# Share of Ga replaced by Al as a control on the mean nearest-neighbour distance of Ga2PbO4 (Ama2)

Using SevenNet-l3i5 in SevenNet, we look for the share of Ga replaced by Al that brings the mean nearest-neighbour distance of Ga2PbO4 (Ama2) to 1.8511 Å, allowing a tolerance of 0.0030 Å. No settings other than 0, 25, 50, 75 and 100 % were considered in the runs.

The first run, at 0 %, gives 1.9240 Å.

With the extreme setting already giving too high a value, the search can only proceed in one direction. The next run therefore uses 50 %, and the value it gives is 1.8646 Å.

The value approached the target but did not reach it. Moving on to 75 %, the result is 1.8570 Å.

A linear estimate from the last two results places the target near 94 %. We therefore run at 100 %, the closest available setting, and obtain 1.8496 Å.

With the result now inside the tolerance, the search ends. It required four runs in all.